The task is to find the thickness of a film with (010) faces that brings the band gap of Zn4Te2SeS (Cm) to 1.751 eV, within 0.040 eV. Each run is a calculation with PBE in GPAW 26.7.0. The choice of setting is limited. A run can be made at 4.2, 6.3, 8.3 and 10.4 Å only.

We begin at 8.3 Å. The result is 1.879 eV. The value is above the target. The direction to move is not yet known, so we try 4.2 Å. The result is 2.477 eV. The value moved away from the target. We therefore turn to 10.4 Å, on the opposite side. The result is 1.749 eV. That value falls within the tolerance, and the search stops here.